Screening crystals of four elements by effective electron mass

Among 15 crystals of four elements, the one with an effective electron mass of 0.12 mₑ, within 0.02 mₑ, is sought. The effective electron mass is calculated for one candidate at a time, with PBEsol in GPAW.

Values of band gap from earlier calculations are available for all candidates. They are shown here.

```
candidate    structure  band gap (eV)
ZnAu2SiS4          I-4           0.60
Li2Ga2TeSe3         C2           1.94
K4PdPtC4         P-3m1           1.12
BaSrZr2O6         Pmm2           3.20
Ba3Pb3P4S16       C2/m           1.60
Sr2HfSnO6       P4/mcc           3.64
HfGeSO2         P4/mmm           0.54
MgZn2Cd3S6        P3m1           1.36
ZrHfPb2O6         P4mm           2.11
CsCSN             Pnma           4.19
AlGa3Ag4Te8         C2           0.43
Cs2SnPbF6       P4/mmm           1.75
ZnCu2GeS4        I-42m           0.39
CsRbAu2Te2        P2/m           0.96
Si4GeSn3C8         R3m           0.85
```

Among crystals of four elements, a larger band gap has mostly been found together with a larger effective electron mass. The choice of candidates is guided by this. The first candidate is Ba3Pb3P4S16. Its effective electron mass comes out as 0.63 mₑ. Too high a value is found. Next comes ZnCu2GeS4, whose band gap is smaller, at 0.39 eV. The result is 0.10 mₑ. The crystal sought has therefore been found.